### Setting the thickness of a film with (11-20) faces to obtain a target mean nearest-neighbour distance for Hf3N2 (R-3m)

We want to know the thickness of a film with (11-20) faces for which the mean nearest-neighbour distance of Hf3N2 (R-3m) comes to 2.15 Å within 0.01 Å. Calculations with SevenNet-l3i5, carried out in SevenNet, will tell us. The set of possible settings is fixed: runs can be made at 6.4, 8, 9.6 and 11.2 Å, but not at any other value.

At 11.2 Å, where we start, the calculation gives 2.18 Å.

Since the first run already sat at an end of the range and came out too high, the search can only move the other way. 8 Å gives 2.15 Å. That is close enough to the target of 2.15 Å, and the search stops after two runs.